We have 14 crystals of space group Pa-3 and want one with a lattice parameter a of 5.957 Å, allowing 0.080 Å. Calculations with LDA in VASP are made for one candidate at a time.

The following table gives the mean atomic mass of all candidates, known before the search begins.

<table>
<tr><th>candidate</th><th>mean atomic mass (u)</th></tr>
<tr><td>GaAs</td><td>72</td></tr>
<tr><td>NiSe2</td><td>72</td></tr>
<tr><td>RuSe2</td><td>86</td></tr>
<tr><td>PdAs2</td><td>85</td></tr>
<tr><td>PtSe2</td><td>118</td></tr>
<tr><td>InAs</td><td>95</td></tr>
<tr><td>PbO2</td><td>80</td></tr>
<tr><td>AlAs</td><td>51</td></tr>
<tr><td>TaO2</td><td>71</td></tr>
<tr><td>PtSb2</td><td>146</td></tr>
<tr><td>PdSe2</td><td>88</td></tr>
<tr><td>MgF2</td><td>21</td></tr>
<tr><td>TaSe2</td><td>113</td></tr>
<tr><td>MnS2</td><td>40</td></tr>
</table>

A useful guide comes from earlier results for crystals of space group Pa-3. Those with a higher mean atomic mass mostly have a larger lattice parameter a, so we pick candidates with this in mind.

We begin with TaSe2, for which the calculation gives 6.278 Å.

The result is above the target. We therefore try PdSe2, with a lower mean atomic mass of 88 u, and obtain 6.103 Å.

By a straight-line estimate, we want a mean atomic mass of about 67 u. The remaining candidate closest to this is TaO2, at 71 u, and it gives 5.004 Å.

A linear estimate from the last two results points to a mean atomic mass of about 86 u. Of those left, RuSe2 is nearest at 86 u. It gives 5.890 Å.

This value is within the tolerance, so this crystal is the one we wanted.